For CoRuMo4 (R-3m), the lattice parameter a is to be brought to 3.61 Å, within 0.01 Å, by varying the pressure. Calculations with LDA in SIESTA 5.4.2 supply the values. Results can be obtained at 0, 1.5, 3 and 6 GPa, but not at intermediate settings.

At 0 GPa, the starting point, the result is 3.67 Å. So far the result is too high. It is known that pressure usually shortens the lattice parameters. The search therefore moves to 3 GPa, which gives 3.64 Å.

A straight line through the last two runs reaches the target at about 6.0 GPa. The nearest available setting is 6 GPa, which gives 3.62 Å. This is within the tolerance, and the search ends.